Finding the share of B replaced by Al that gives BN (zinc blende) the longitudinal speed of sound we want

For BN (zinc blende), we look for the share of B replaced by Al that brings the longitudinal speed of sound to 10.4 km/s, within 0.3 km/s. Each run uses PBE in VASP 6.6.1. The runs are limited to 0, 25, 50, 75 and 100 %, and nothing in between.

We begin with 0 %, which gives 16.0 km/s. Starting at an end of the range, we get a value that is too high. That leaves one direction to search in. 50 % comes next and gives 12.2 km/s. A straight line through our last two results says about 74 %. We pick 75 %, the setting nearest to it, and get 11.3 km/s. We move in the right direction, just not far enough. Next comes 100 %, and it gives 10.5 km/s. Close enough: the result sits within the tolerance, so the search ends here.